**Finding the pressure that sets the minimum optical phonon frequency of In2SbAs (P3m1)**

This search finds the pressure for which the minimum optical phonon frequency of In2SbAs (P3m1) equals 33.36 cm⁻¹ within 0.40 cm⁻¹. Calculations: r2SCAN, VASP. We can only run the calculations at 0, 1.5, 3 and 4.5 GPa.

First run: 0 GPa, giving 35.29 cm⁻¹.

The first run used an end setting and gave a value that was too high. Only settings on one side remain. The next is 3 GPa, which gives 30.08 cm⁻¹.

From the last two runs, a straight line hits the target at roughly 1.1 GPa. At 1.5 GPa, the closest setting, the result is 33.17 cm⁻¹.

The result meets the tolerance. We stop here.